This brief searches 11 crystals of space group R3m that contain oxygen for a band gap of 1.901 eV within 0.100 eV. Candidates are calculated one by one with LDA in VASP 6.6.1. The formation energy of each candidate, from earlier calculations, is listed below.

```
candidate  formation energy (eV/atom)
BaSrTi2O6                      −3.556
YInCdO4                        −2.303
Sc3PO7                         −3.516
ZrSi3O8                        −3.150
GaCuO2                         −1.342
ZnAlInO4                       −2.409
MgZnO2                         −2.340
Si3GeO8                        −2.781
InGaZnO4                       −1.998
Ga3PO7                         −2.374
HfSi3O8                        −3.184
```

Earlier results suggest that, within crystals of space group R3m that contain oxygen, the band gap is mostly smaller where the formation energy is higher. This informs the next choice.

The first candidate is ZrSi3O8, with a band gap of 4.397 eV. That is too high. The next candidate has a higher formation energy: YInCdO4 (−2.303 eV/atom), which gives 1.067 eV. Drawing a straight line through the last two points gives a formation energy of roughly −2.515 eV/atom. Nearest among the rest is ZnAlInO4 (−2.409 eV/atom), yielding 1.925 eV. That matches the target of 1.901 eV within the tolerance, so this is the crystal looked for, found after three runs.